At what biaxial strain in the (100) plane does the band gap of CaClF (P4/nmm) come to 5.67 eV within 0.01 eV? I determined this with AM05 calculations in SIESTA. The available runs cover 0, +1.2, +2.4 and +3.6 % and nothing in between.

Starting at +1.2 %, I obtain 5.74 eV.

The result lies above the target. I do not yet know which way to go, so I try +2.4 %, which gives 5.71 eV.

A linear estimate gives about +4.0 %. The nearest available setting is +3.6 %, and there the value is 5.68 eV.

This lies close enough to the target of 5.67 eV, and I stopped after three runs.